## Target ionisation energy for HgTe (wurtzite): a search over the thickness of a film with (10-10) faces

This section describes how I searched for the thickness of a film with (10-10) faces at which the ionisation energy of HgTe (wurtzite) equals 4.732 eV within 0.007 eV, with calculations at the revPBE level in VASP 6.6.1. The structures used here are those obtained from an earlier relaxation with PBEsol. Only 4, 8, 12 and 16 Å can be used as settings.

The first run, at 8 Å, gives 4.760 eV. Because the result is too high and a single point gives no direction, the next run was at 16 Å. It yields 4.718 eV. Since the results at 8 Å and 16 Å bracket the target, the next run was at 12 Å, between the two. It yields 4.736 eV. That is close enough to the target of 4.732 eV, and no further runs were needed.